### Choice of the strain along [0001] under uniaxial stress for a given mean nearest-neighbour distance of GaCuSeS (P3m1)

We search for the strain along [0001] under uniaxial stress that brings the mean nearest-neighbour distance of GaCuSeS (P3m1) to 2.2956 Å ± 0.0010 Å. All runs use PET-MAD-S 1.6 in UPET. The available settings are -1.5, -0.75, 0, +0.75 and +1.5 %. No other settings can be run.

We start at 0 %. The result is 2.2999 Å. The last result is too high, and stretching a crystal usually moves its atoms apart. The next setting is −1.5 %. It yields 2.2917 Å.

From a straight line through the last two points, the target lies at about −0.79 %. The run at −0.75 % gives 2.2957 Å. This is within the tolerance, so the search ends.